Finding the biaxial strain in the (001) plane at which HfO2 (Pnma) reaches a target minimum direct gap

Which biaxial strain in the (001) plane gives HfO2 (Pnma) a minimum direct gap of 3.922 eV? We accept results within 0.006 eV. The calculations use the unnamed code with r2SCAN. The available settings are -2.4, -1.2, 0, +1.2 and +2.4 %. Runs at any other setting are not possible.

We begin with +2.4 % and obtain 4.046 eV. The first run used the setting at one end of the range, and its result was too high. Only settings on one side remain. The next run uses 0 % and gives 3.975 eV. The step helped, but too little. A run further on, at -1.2 %, gives 3.948 eV. A linear estimate puts the target at about -2.4 %. We choose the nearest setting, -2.4 %. The run gives 3.921 eV. This meets the target. The search is over after four runs.